## Finding the biaxial strain in the (001) plane that gives NiPtS2 (Pmmm) its desired density

Calculations with PBEsol, performed in VASP 6.6.1, are used to locate the biaxial strain in the (001) plane at which NiPtS2 (Pmmm) has a density of 8.02 g/cm³, within 0.03 g/cm³. Within this study, a crystal can be computed at -3, -1.5, 0, +1.5 and +3 % only.

A first calculation at 0 % yields 7.89 g/cm³. It is well established that stretching a crystal usually lowers its density. As the current result was too low, the setting -3 % was the sensible next choice, and it returned 8.17 g/cm³. Drawing a straight line through the last two points places the target near -1.4 %. The run is made at -1.5 %, the nearest possible setting, and returns 8.03 g/cm³. With this result inside the tolerance, the search is complete after three runs.